We search for the biaxial strain in the (001) plane that gives PdPtSe4 (P2_1/c) a volume per atom of 22.154 Å³ within 0.050 Å³. The volume per atom is calculated with rev-vdW-DF2 in VASP. Only the settings 0, +1, +2 and +3 % are available for calculation.

The first run, at 0 %, gives 22.269 Å³.

A value that is too high at the end of the range leaves only one direction open. This was the case for the first run. The next run used +2 %. The calculation gave 21.524 Å³.

The results at 0 % and +2 % bracket the target. A run at +1 %, between them, gives 22.143 Å³.

This result matches the target of 22.154 Å³ within the tolerance. The search ends here, after three runs.